## Screening crystals of space group I-4 for a chosen effective hole mass

Our task is to find, among 10 crystals of space group I-4, a crystal whose effective hole mass equals 1.99 mₑ within 0.06 mₑ. Calculations with PBE in VASP are carried out for one candidate at a time.

Earlier calculations provide the band gap for every candidate. These values are collected below.

| candidate | band gap (eV) |
|---|---|
| ScTi2TaO8 | 2.850 |
| ZnAlGaSe4 | 1.827 |
| MgZnCd2Se4 | 1.116 |
| GaInAg2S4 | 0.622 |
| Zr2HfGeO8 | 4.130 |
| SiC5N8 | 0.889 |
| KLaZrHfO6 | 3.814 |
| BeCdSi2P4 | 1.369 |
| Mg2SiSnP4 | 1.642 |
| AlInAg2Te4 | 0.521 |

Earlier results for crystals of space group I-4 show that those with a larger band gap mostly have a larger effective hole mass as well. This guides the choice of the next candidate.

Starting with AlInAg2Te4, we obtain 0.17 mₑ. Since the value is too low, the next candidate should have a larger band gap. We choose KLaZrHfO6 (3.814 eV), which gives 1.34 mₑ. The value lies below the target, which points to a crystal with a larger band gap. For Zr2HfGeO8, with 4.130 eV, the result is 2.00 mₑ. This meets the requirement, and the search is complete after three runs.